## A crystal with the wanted ionisation energy among films with (10-10) faces that contain tellurium

Question: which of 11 films with (10-10) faces that contain tellurium has an ionisation energy of 5.671 eV, within 0.050 eV? The ionisation energy is calculated for one candidate at a time, with HSE06 in VASP 6.6.1. The crystal structures were relaxed beforehand with PBEsol. The table below gives the band gap of the candidates as found in earlier calculations.

\begin{tabular}{lrrr}
\hline
candidate & crystal structure & film & band gap (eV) \\
\hline
LiSbTe2(10-10) & P-3m1 & 14.8 Å & 1.15 \\
ZnBe3Cd2Te3Se3(10-10) & P31m & 12.2 Å & 2.68 \\
Zn3Te2Se(10-10) & – & 11 Å, Se at the surface & 2.52 \\
Zn2TeSe(10-10) & – & 7 Å, Se at the surface & 2.87 \\
Cd4TeSe3(10-10) & – & 15 Å, Te at the surface & 1.45 \\
Cd3TeSe2(10-10) & – & 11 Å, Te at the surface & 1.58 \\
Sn3Te2Se(10-10) & P-3m1 & 15.1 Å & 0.33 \\
Zn3TeS2(10-10) & – & 10 Å, Te at the surface & 1.77 \\
SnPb2Te2Se(10-10) & P-3m1 & 11.5 Å & 0.67 \\
Zn3TeSe2(10-10) & – & 10 Å, Te at the surface & 2.09 \\
HgTe(10-10) & wurtzite & 16.0 Å & 0.78 \\
\hline
\end{tabular}

Choice of candidate uses a trend from earlier results: among films with (10-10) faces that contain tellurium, those with a larger band gap mostly have a higher ionisation energy.

Beginning with Sn3Te2Se(10-10) gives 4.391 eV.

The result is below target. Next comes Zn3TeSe2(10-10), whose band gap is larger at 2.09 eV, and it gives 5.320 eV.

On a linear estimate, the required band gap is about 2.75 eV. The nearest remaining crystal, ZnBe3Cd2Te3Se3(10-10) with 2.68 eV, gives 5.948 eV.

By a straight-line estimate the target lies at a band gap of about 2.42 eV. Next is Zn3Te2Se(10-10) (2.52 eV), the closest left: 5.928 eV.

Nothing found. The rule and the results so far put the wanted band gap between 2.09 eV and 2.52 eV. No candidate left untried lies in that window. Nearest was Zn3Te2Se(10-10), at 5.928 eV.